At which biaxial strain in the (100) plane does Ga2SbAs (P-4m2) reach a density of 5.71 g/cm³, within 0.02 g/cm³? We answer this with LDA calculations in GPAW 26.7.0. Only the settings -3, -1.5, 0, +1.5 and +3 % are available for runs.

First, at 0 %: 5.61 g/cm³. Next comes -1.5 %, chosen because stretching a crystal usually lowers its density and the value so far is too low. This run gives 5.72 g/cm³.

That is close enough to the target of 5.71 g/cm³, and the search stops here. Exactly 5.71 g/cm³ should lie near -1.36 %, by interpolation between the runs.